Among 12 crystals that contain lanthanum, we look for a volume per atom of 13.99 Å³. Anything within 0.70 Å³ will do. The volume per atom comes from PBEsol calculations in VASP, done for one candidate after another.

We already know the mean atomic mass for every candidate. Here it is:

| candidate | mean atomic mass (u) |
|---|---|
| Li2LaAl3 (P6/mmm) | 39 |
| La3Al (Cu3Au type) | 111 |
| KLaRu2O6 (Amm2) | 48 |
| La2Ti3PdO10 (I-4m2) | 43 |
| La5AsN4 (C2/m) | 83 |
| La2Ga11In (Cm) | 83 |
| La3PbAs3S (P-6m2) | 110 |
| LaB3C3 (R3m) | 30 |
| LaFe2BiO6 (R3) | 56 |
| LaYRh2As2 (Imm2) | 97 |
| LaNbO4 (P-4m2) | 49 |
| La3Y3Nb2O14 (Pm) | 50 |

Among crystals that contain lanthanum, a higher mean atomic mass mostly goes with a larger volume per atom. This guides our choice.

1. Our first calculation is for La3Al. It gives 29.20 Å³.
2. Since the value exceeds the target, the next candidate should have a lower mean atomic mass. This is La3Y3Nb2O14, at 50 u, which yields 13.69 Å³.

This crystal is the one we were looking for.